Searching among crystals of three elements for a prescribed effective hole mass

Which of 13 crystals of three elements has an effective hole mass of 0.184 mₑ, within 0.040 mₑ? We calculate the effective hole mass one candidate at a time with MS1 in VASP 6.6.1.

The table lists the band gap for every candidate, taken from previous calculations.

| candidate | structure | band gap (eV) |
|---|---|---|
| MgGeN2 | I-42d | 3.1 |
| LaAlSe3 | R-3c | 1.0 |
| Sr3SiO | Imma | 0.6 |
| BeGeN2 | I-42d | 3.7 |
| TiCdN2 | I-42d | 2.1 |
| YBiO3 | P3m1 | 2.7 |
| MgZn3Se4 | P3m1 | 1.9 |
| MgCdS2 | P3m1 | 2.5 |
| Al2TeS2 | I4_1md | 3.2 |
| Ba3Ga2O6 | I4/mmm | 1.3 |
| MgGa2Te4 | I-4 | 1.8 |
| MgGa2Se4 | I-4 | 2.4 |
| SrAg2Se2 | P-3m1 | 0.9 |

Prior data on crystals of three elements link a larger band gap with a larger effective hole mass in most cases. This relation directs the search.

The first candidate is MgCdS2, with an effective hole mass of 0.582 mₑ.

The result exceeds the target. We turn to MgGa2Te4, whose band gap is smaller at 1.8 eV, and obtain 0.339 mₑ.

Drawing a straight line through the last two results suggests a band gap near 1.4 eV. The nearest remaining candidate is Ba3Ga2O6 (1.3 eV), giving 1.220 mₑ.

Ba3Ga2O6 departs from the rule of thumb, as its result lies further from the target. Factors beyond band gap play a role. To lower the result, the search moves to a smaller band gap with Sr3SiO (0.6 eV), which gives 0.184 mₑ.

With the target of 0.184 mₑ met, this crystal is the one sought, found after four runs.